The aim is to find, among 14 crystals of three elements, one with a band gap of 1.163 eV, within 0.070 eV. Candidates are calculated one after the other with PBE+D4 in CP2K 2026.2. The crystal structures were relaxed beforehand with PBEsol.

Known beforehand for all candidates is the mean atomic mass, given here:

| candidate | structure | mean atomic mass (u) |
|---|---|---|
| CaMg2As2 | P-3m1 | 47.71 |
| Al3InP4 | Pm | 39.96 |
| Ba2ZnSb2 | Ibam | 116.71 |
| Al5Sb4As | R3m | 69.69 |
| In6PN5 | P3m1 | 65.83 |
| CsGaSe3 | P2_1/c | 87.91 |
| K5AuAs2 | P6_3/mmc | 67.79 |
| GaIn4As5 | R3m | 90.36 |
| Ga3Bi2As | Imm2 | 117.01 |
| GaB2As3 | Cmc2_1 | 52.68 |
| GaInN2 | Pmc2_1 | 53.14 |
| Ba2ZnBi2 | Ibam | 151.60 |
| Sr4Sb2O | I4/mmm | 87.14 |
| GaIn3As4 | P3m1 | 89.23 |

Earlier results for crystals of three elements show that those with a higher mean atomic mass mostly have a smaller band gap. This guides the choice of candidates.

First, Al3InP4 is calculated. Result: 1.626 eV. Since the value is above the target, the search moves to a higher mean atomic mass. In6PN5, at 65.83 u, yields 0.000 eV. A straight line through the last two results puts the target at a mean atomic mass of about 47.33 u. Of the remaining candidates, CaMg2As2 comes nearest (47.71 u) and gives 1.204 eV. With this result inside the tolerance, the crystal is identified and the search is complete after three runs.